Target: a density of 4.77 g/cm³ ± 0.01 g/cm³ for GaAlN2 (P3m1). Setting varied: biaxial strain in the (11-20) plane. Method: PBE, run in the unnamed code. Runs are possible only at the following settings: -2.4, -1.6, -0.8 and 0 %.

At -0.8 % the first run gives 4.67 g/cm³.

The result so far is too low. As stretching a crystal usually lowers its density, the search moves to -2.4 %, which yields 4.77 g/cm³. The result is close enough to 4.77 g/cm³, and the search is complete after two runs.